The aim is the biaxial strain in the (001) plane at which Li3SbO4 (I4/mmm) has a minimum direct gap of 2.13 eV, within 0.01 eV. Runs with PBEsol in VASP 6.6.1 are used to find it. Runs are available only at 0, +0.8, +1.6 and +2.4 %.

Starting at +1.6 % gives a value of 2.17 eV. This is too high, and one run does not show which way to go. A second run at +0.8 % gives 2.24 eV. By a straight line through the two latest values, the target lies at about +2.06 %. At +2.4 %, the nearest setting, the result is 2.11 eV. The target of 2.13 eV falls between the results of the neighbouring settings +1.6 % and +2.4 %. No setting lies between them, and neither result is within the tolerance. +2.4 % gives the closest value, 2.11 eV. Linear interpolation estimates the crossing at about +2.13 %.